Which pressure gives RbNaO (P4/nmm) the wanted density

At which pressure does the density of RbNaO (P4/nmm) reach 3.5 g/cm³, within 0.1 g/cm³? WC calculations in SIESTA answer this. No setting other than 0, 1.5, 3 and 6 GPa can be run.

At 0 GPa, the first run yields 3.1 g/cm³.

The value so far is too low. Since pressure raises the density, the next run uses 1.5 GPa, which gives 3.3 g/cm³.

A straight line through the two latest results meets the target near 3.0 GPa, so the next run uses 3 GPa and gives 3.5 g/cm³.

That result meets the target of 3.5 g/cm³ within the tolerance. The search stops after three runs.